Here we look for a biaxial strain in the (001) plane that brings the in-plane stress of GaP (zinc blende) to 1.94 GPa. The tolerance is 0.20 GPa. The runs use PBE in SIESTA 5.4.2. Keep the available settings in mind. They are -1.6, -0.8, +0.8 and +1.6 %, and nothing in between.

First run: at +0.8 %, we get 1.08 GPa. The last value was too low. Since more stretching needs more tensile stress, the right move is toward +1.6 %. The result there is 2.01 GPa. That is within the tolerance, so the search stops here. For exactly 1.94 GPa, we would need about +1.540 %, by interpolation between the runs.